The goal is the biaxial strain in the (001) plane at which HfGeO4 (Cmmm) has a maximum zone-centre phonon frequency without LO shift of 784 cm⁻¹, to within 3 cm⁻¹. Each run uses LDA in VASP. Runs are possible only at -1, 0, +1 and +2 %.

At 0 %, the result is 821 cm⁻¹. That is too high. One run does not show which way to go, so we try -1 %. This gives 841 cm⁻¹. By a linear estimate, the target lies at about +1.9 %. The closest available setting is +2 %, and it gives 782 cm⁻¹. Close enough to the target of 784 cm⁻¹. The search ends after three runs.

Here are all the runs, in the order they were done.

```
strain (%)  max. phonon at Γ, no LO shift (cm⁻¹)
0                                            821
-1                                           841
2                                            782
```